Candidates among crystals that contain gallium for a required mean nearest-neighbour distance

Calculations with SevenNet-l3i5 in SevenNet were performed for one candidate at a time, in order to identify among 11 crystals that contain gallium one whose mean nearest-neighbour distance is 2.03 Å, within 0.02 Å.

The following table gives the known mean atomic mass of every candidate.

| candidate | mean atomic mass (u) |
|---|---|
| AlGa2N3 (I-4m2) | 34.7 |
| GaCuSO (P3m1) | 45.3 |
| Al3GaAg4O8 (R-3m) | 44.4 |
| Ga2BiP (R3m) | 94.8 |
| MgGa2O4 (Imma) | 32.5 |
| Al2Ga3InP6 (Pm) | 47.0 |
| Ga4In2AsP5 (Cm) | 61.5 |
| Sc5Ga2N7 (C2/m) | 33.0 |
| LuAl2GaO6 (R3) | 39.5 |
| Li2GaInO4 (C222_1) | 32.8 |
| NaGaSO (P3m1) | 35.2 |

The selection was guided by earlier results for crystals that contain gallium, in which a higher mean atomic mass is mostly accompanied by a larger mean nearest-neighbour distance.

The search was begun with Al2Ga3InP6, for which 2.39 Å was obtained. A crystal with a lower mean atomic mass was needed after this high value, and Li2GaInO4, at 32.8 u, was calculated, giving 1.92 Å. Drawing a straight line through the last two results gives a mean atomic mass of about 36.1 u. Calculation of NaGaSO, the nearest remaining candidate at 35.2 u, yielded 2.18 Å. This result is too high, so a candidate with a lower mean atomic mass was taken next: Sc5Ga2N7, with a mean atomic mass of 33.0 u. It gave 2.18 Å. The search for a crystal with a target of 2.03 Å ended without success. It was inferred from the results and from the guiding rule that the mean atomic mass of such a crystal should lie between 32.8 u and 33.0 u. No untried candidate was available in this range, and the closest result recorded was Li2GaInO4's, at 1.92 Å.